This memo tracks a search through 10 crystals of space group C222 for a formation energy of -2.74 eV/atom, within 0.10 eV/atom. Each candidate is run separately with PBEsol in GPAW 26.7.0.

The mean atomic mass of each candidate is already known and is listed below.

```
candidate	mean atomic mass (u)
NiCu2Ru3Mo2	85
W2MoSi6	70
SiGeSn2	85
HfNb3O8	49
ScGe2Sb3Se8	85
NbV3O8	31
Al8Cu3Ru	42
In3SbP2	88
Sr2YTaF12	42
Si4GeSn	51
```

Earlier work on crystals of space group C222 gives a useful rule of thumb: higher mean atomic mass, mostly higher formation energy. That is what steers the next pick. We start with In3SbP2. Its formation energy is -0.14 eV/atom. That is too high, so we move to a crystal with a lower mean atomic mass: HfNb3O8, at 49 u. It gives -2.75 eV/atom. So this is the one, and the search ends here.